The task is to find, among 8 elemental crystals, a crystal with a Debye temperature of 488 K within 8 K. We calculate one candidate after another with Tersoff, using LAMMPS.

From earlier calculations, I already know the mean nearest-neighbour distance of every candidate:

| candidate | structure | mean nearest-neighbour distance (Å) |
|---|---|---|
| Ge | I4/mmm | 2.44 |
| Si | Cmcm | 2.35 |
| Ge | Ia-3 | 2.40 |
| Ge | P6_3/mmc | 2.45 |
| Ge | diamond | 2.45 |
| C | R-3 | 1.56 |
| Ge | P4_32_12 | 2.50 |
| Si | Ia-3 | 2.32 |

The choice follows a trend from earlier results. In elemental crystals, the Debye temperature is mostly lower when the mean nearest-neighbour distance is larger.

We start with Si (Ia-3), whose Debye temperature comes out at 512 K.

This is above the target, so we pick a crystal with a larger mean nearest-neighbour distance next: Si (Cmcm), with a mean nearest-neighbour distance of 2.35 Å. It gives 492 K.

The search stops here, after two runs, because this crystal meets the target closely enough.